## Finding a crystal with a target band gap among crystals of space group I-4

Here we search among 14 crystals of space group I-4 for a crystal with a band gap of 2.68 eV, give or take 0.10 eV. Each candidate is calculated separately with r2SCAN in VASP. Before we start, it helps to look at what earlier calculations tell us. The following table gives the formation energy for each candidate.

| candidate | formation energy (eV/atom) |
|---|---|
| Cd2SiGeP4 | -0.22 |
| ZnIn2S4 | -0.82 |
| TiSiO4 | -3.13 |
| TiSnS4 | -0.83 |
| AgSnBO4 | -1.61 |
| Sc2CdS4 | -1.56 |
| Hf2TaAlO8 | -3.53 |
| Cd4HgTe5 | -0.49 |
| ScSbO4 | -2.22 |
| YHf2TaO8 | -3.69 |
| Be2GeSnAs4 | -0.24 |
| Mg2GeSnP4 | -0.40 |
| ScZn2PN4 | -0.92 |
| Ga4Si2SeS | -0.32 |

A helpful pattern comes from earlier results for crystals of space group I-4: when the formation energy is higher, the band gap is mostly smaller. We use this to decide where to look. We begin with ZnIn2S4, whose band gap comes out as 2.10 eV. This is too low, so we next try a crystal with a lower formation energy: Sc2CdS4, whose formation energy is -1.56 eV/atom. It gives 2.71 eV. That is close enough to 2.68 eV, which makes this crystal the one we wanted. We needed two runs to find it.